## Selection of a crystal with a chosen bulk modulus from crystals of space group Imm2

Among 11 crystals of space group Imm2, one is sought whose bulk modulus equals 57 GPa to within 1 GPa. Candidates are calculated one by one with r2SCAN in VASP.

Values of the formation energy from earlier calculations are given below for all candidates.

```
candidate	formation energy (eV/atom)
Cd3SeS2	-0.7779
Ga3AsP2	-0.4959
Ga3SbAsP	-0.3485
CdHg4S5	-0.3129
AlGa2As2P	-0.5353
Ga2InAs2P	-0.4352
Al3SbAsP	-0.4913
Al3Sb2As	-0.3603
Ga3Sb2As	-0.2869
In3AsP2	-0.3749
Hg3SeS2	-0.2069
```

Earlier results for crystals of space group Imm2 show that those with a higher formation energy mostly have a lower bulk modulus. This guides the choice. The calculation for Cd3SeS2, the first candidate, yields 59 GPa. A value above the target calls for a higher formation energy. The choice is AlGa2As2P, whose formation energy is -0.5353 eV/atom, and its result is 79 GPa. The result for AlGa2As2P moved away from the target, against the rule of thumb. The formation energy is evidently not all that counts. The search continues. Since the value is too high, the search moves to a higher formation energy. Hg3SeS2, with -0.2069 eV/atom, gives 57 GPa. This crystal fulfils the condition. The search ends after three runs.